The aim is to find the strain along [11-20] under uniaxial stress at which the mean nearest-neighbour distance of BePbAs2 (R3m) comes to 2.4248 Å, within 0.0006 Å, using PBE calculations in GPAW. Calculations can be carried out only at the following settings: -3.6, -2.4, -1.2 and 0 %.

At -3.6 %, the first run gives 2.4167 Å. Physically, stretching a crystal usually moves its atoms apart. The value so far being too low, the next run uses -2.4 % and produces 2.4207 Å. Drawing a straight line through the last two results points to about -1.2 %. At -1.2 %, the nearest setting available, the result is 2.4246 Å. This is within the tolerance of the target, and the search ends.